The question is which pressure gives GaCuCl4 (Cmmm) a density of 3.584 g/cm³, within 0.030 g/cm³. It was answered by calculations with rev-vdW-DF2 in CP2K. Bear in mind that we can only look at 0, 2, 4, 6 and 8 GPa, since those are the settings for which runs can be done here.

The search begins at 4 GPa, which gives 3.910 g/cm³. The value so far is too high. Since pressure raises the density, the next setting to try is 2 GPa, which gives 3.781 g/cm³. From the last two runs, a linear estimate places the target at about -1.1 GPa. At 0 GPa, the closest available setting, the result is 3.599 g/cm³. The search is finished: the result lies within the tolerance, reached in three runs.